Finding the pressure that gives NaLuTi2O6 (Amm2) a target effective hole mass

We look for the pressure at which NaLuTi2O6 (Amm2) has an effective hole mass of 1.335 mₑ, within 0.005 mₑ, and run WC calculations in SIESTA to find it. For this question, the data set offers runs at 0, 2.5, 5 and 7.5 GPa and nowhere else.

Starting at 5 GPa, the calculation gives 1.367 mₑ. Since the value is too high and one run gives no direction, the next run goes to 0 GPa. It returns 1.436 mₑ. From a linear estimate through the last two points, the target lies near 7.3 GPa. We take 7.5 GPa, the nearest setting, and get 1.335 mₑ. The target, 1.335 mₑ, is reached within the tolerance, and the search stops.